Calculations with PBE, performed in Quantum ESPRESSO 7.5, were used to establish at which thickness of a film with (110) faces the maximum atomic spin moment of TiCo (CsCl type) came to 0.478 μB within a tolerance of 0.020 μB. The calculations were restricted to 6.3, 8.4, 10.5 and 12.7 Å, and no other settings were available.

The initial setting was 10.5 Å, for which 0.788 μB was obtained.
The result exceeded the target. With only one run, the direction of change was not yet known, so a further run was made at 12.7 Å, which gave 0.884 μB.
The direction of the last step was wrong. A run on the other side, at 8.4 Å, gave 0.608 μB.
Although the previous step moved towards the target, it fell short, and a run at 6.3 Å followed. The result was 0.484 μB.
This met the target of 0.478 μB within the tolerance, and no further runs were made.